### Searching over the biaxial strain in the (001) plane for a wanted in-plane stress of TiNbAl2Ru4 (P4/mmm)

Our goal is an in-plane stress of −7.251 GPa for TiNbAl2Ru4 (P4/mmm), within 0.900 GPa, and the setting we can change is the biaxial strain in the (001) plane. We find it by running r2SCAN calculations in GPAW 26.7.0. It helps to know from the start that runs are possible only at -2, -1, +1 and +2 % and at no setting in between.

Our first calculation is at −1 %, and the result is −4.331 GPa. The value so far is too high. We know that more stretching needs more tensile stress, so the next setting should lie on the side this points to. We try −2 %, which gives −8.863 GPa. The search ends without a matching setting. The target of −7.251 GPa lies between the results for −2 % and −1 %, which are neighbouring settings, but neither result is within the tolerance. The closer of the two is −2 %, with −8.863 GPa. A straight line between the two results would reach the target at about −1.6 %.